At what share of Sn replaced by Ge does the shear modulus of Sn3N4 (I-43d) come to 40.54 GPa, within 3.00 GPa? I answered this with MACE-MPA-0 calculations in MACE 0.3.16. The calculations were limited to the settings 0, 66.7, 83.3 and 100 %. Any answer therefore refers to one of these values rather than to a point in between.

Starting at 100 % gives a value of 90.08 GPa. The first run used the setting at one end of the available range, and the value it gave was too high. This meant that only the settings on one side of it were left to try, so the next run used 66.7 %, which gave 65.89 GPa. A straight line through the last two runs reaches the target at about 32 %. The nearest available setting is 0 %, which gives 39.65 GPa. Since this is within the tolerance, the search stopped at this point, having taken three runs.

For reference, every run is summarised in the following table in the order it was performed.

| share replaced (%) | shear modulus (GPa) |
|---|---|
| 100 | 90.08 |
| 66.7 | 65.89 |
| 0 | 39.65 |